Suppose we need LiMg (CsCl type) with a volume per atom of 19.21 Å³, within 0.20 Å³. Which pressure achieves this? Calculations with r2SCAN in GPAW will tell. Calculations are available only at the following settings: 0, 1.5, 3 and 6 GPa.

The first run, at 0 GPa, gives 20.31 Å³. Physics tells us that pressure lowers the volume per atom. With the current value too high, the search moves to 3 GPa, which gives 18.44 Å³. Drawing a straight line through the last two points gives an estimate of about 1.8 GPa. We run the nearest setting, 1.5 GPa, and get 19.28 Å³. This is within the tolerance, so the search ends.